Which share of Ag replaced by Li brings AgI (wurtzite) to the wanted maximum zone-centre vibration frequency?

At which share of Ag replaced by Li does the maximum zone-centre vibration frequency of AgI (wurtzite) come to 306.1 cm⁻¹, within 3.0 cm⁻¹? We run PBEsol calculations in VASP to find out. At present the workflow accepts just the settings 0, 16.7, 66.7, 83.3 and 100 %.

The first run, at 16.7 %, gives 276.2 cm⁻¹.

We are below the target, but one result cannot show the direction. A second run at 66.7 % gives 304.1 cm⁻¹. The value is close enough to 306.1 cm⁻¹, so no further runs follow.